# A target band gap among single layers that contain bromine

I look for a band gap of 2.156 eV, within 0.100 eV, among 12 single layers that contain bromine. The calculations are done with PBE in GPAW, one crystal at a time.

I start from the mean nearest-neighbour distance of the candidates, which is known from earlier calculations:

| candidate | mean nearest-neighbour distance (Å) |
|---|---|
| V2BrClO2 | 2.130 |
| TiCdBr5Cl | 2.514 |
| AlCuPBr | 2.360 |
| Y4C4IBr3 | 2.200 |
| WPBr | 2.523 |
| W3MoP4Br4 | 2.511 |
| HgSnBr6 | 2.686 |
| LiGaBr4 | 2.579 |
| SrCaCd2Br8 | 2.860 |
| SrCa3Cd4Br16 | 2.850 |
| Pb3Br4Cl2 | 2.995 |
| MgCdHg2Br8 | 2.770 |

I rely on a pattern seen earlier for single layers that contain bromine: those with a larger mean nearest-neighbour distance mostly show a larger band gap.

To begin, I calculate SrCaCd2Br8 and obtain a band gap of 3.250 eV. Since the value lies above the target, I choose a crystal with a smaller mean nearest-neighbour distance. This is HgSnBr6 (2.686 Å), which gives 1.892 eV. A linear estimate from the last two runs gives a mean nearest-neighbour distance of about 2.720 Å. The closest candidate still available is MgCdHg2Br8, at 2.770 Å, and it comes out at 2.213 eV. This is near enough to 2.156 eV, and I take this crystal as the one sought.